# Tuning the in-plane stress of TiSi2 (Fddd) by biaxial strain in the (001) plane

At what biaxial strain in the (001) plane does the in-plane stress of TiSi2 (Fddd) come to 5.4 GPa, within 0.6 GPa? Calculations with MACE-MPA-0 in MACE will settle this. It is worth stating the constraint explicitly: the only settings available for runs are -2, -1, +1 and +2 %.

The first calculation is done at -2 %. It gives -6.0 GPa.
The value so far is too low. Since more stretching needs more tensile stress, the next setting should lie on the side this indicates, and so we take +1 %, which gives 2.6 GPa.
A straight line through the last two runs reaches the target at about +2.0 %. The nearest available setting is +2 %, and it gives 5.3 GPa.
That lies within the tolerance of the target, so the search ends here.